I want the isotropic strain at which YN (rock salt) has a minimum direct gap of 1.02 eV, to within 0.01 eV. The runs are r2SCAN calculations in the unnamed code. The settings available to me are -3.72, 0, +0.55 and +0.86 %, and no others.

Starting point: 0 %, giving 0.98 eV. The value is below the target, but one point is not enough to know which way to go. At +0.86 % I get 1.04 eV. From a straight line through the last two runs the target should lie at about +0.57 %. At +0.55 %, the closest I can use, I get 1.02 eV. The result matches the target of 1.02 eV closely enough, so I end the search.